Searching crystals of space group R3m that contain sulfur for a wanted minimum direct gap

I looked for a crystal among 12 crystals of space group R3m that contain sulfur with a minimum direct gap of 1.1 eV within 0.1 eV, calculating one candidate at a time with PBEsol in Quantum ESPRESSO. The candidates and their known mean atomic masses are as follows.

```
candidate    mean atomic mass (u)
Zn2Cd5S7                       66
CsS3I                          71
CsS3Cl                         53
CsS3F                          50
Ge7Se4S3                       66
BaMgSO                         52
MgZn4S5                        45
Zn4Cd3Se3S4                    69
CsS3Br                         62
Zn2SeS                         60
BeHgS2                         68
Pb5Se4S                       138
```

For crystals of space group R3m that contain sulfur, earlier results show a smaller minimum direct gap mostly in those with a higher mean atomic mass. The search follows this.

The first candidate is BaMgSO, with a minimum direct gap of 2.5 eV.

The value is too high, so a higher mean atomic mass is needed. Pb5Se4S, at 138 u, gives 1.1 eV.

This crystal is the one being sought, so the search ends after two runs.